Finding a wanted minimum direct gap among crystals that contain sulfur

We search 12 crystals that contain sulfur for one with a minimum direct gap of 2.279 eV, within 0.100 eV. Each candidate is calculated in turn with TPSS in Quantum ESPRESSO 7.5. The crystal structures were relaxed beforehand with PBE.

Each candidate's mean atomic mass is available in advance, as listed below.

| candidate | structure | mean atomic mass (u) |
|---|---|---|
| ZnS | P6_3mc | 48.72 |
| SrS | rock salt | 59.84 |
| KZrCuS3 | Cmcm | 48.34 |
| LiNbS2 | P6_3/mmc | 40.99 |
| Ba3WS6 | Fm-3m | 78.82 |
| CdZnS2 | P-4m2 | 60.48 |
| NaS | P-62m | 27.52 |
| CdHSCl | P6_3mc | 45.23 |
| CdZnS2 | P3m1 | 60.48 |
| MgS | rock salt | 28.18 |
| MgZn3S4 | Cm | 43.59 |
| ZrHf2TiS8 | C222 | 62.71 |

The choice is guided by a trend seen in earlier results for crystals that contain sulfur: a higher mean atomic mass mostly means a smaller minimum direct gap.

We start with CdHSCl, which gives 2.771 eV. We need a lower value, so we choose ZnS with its higher mean atomic mass of 48.72 u. It gives 2.255 eV. This crystal is the one we were looking for.